In this example we want to find the biaxial strain in its plane at which the band gap of SnSeS (single layer) comes to 0.887 eV, within 0.006 eV. We answer this with calculations using PBEsol in Quantum ESPRESSO. Only 0, +1, +2 and +3 % are available as settings for the runs, and any answer must be chosen from among them.

We begin with a first run at 0 %, which gives 0.807 eV.

Since the first run sat at the edge of the available settings and its value was too low, all remaining candidates lie on one side. Of these, +2 % comes next, and it gives 0.888 eV.

That result is close enough to the target, 0.887 eV, and the search ends after two runs.

Between the runs, the value would pass through exactly 0.887 eV at about +1.98 %, according to interpolation.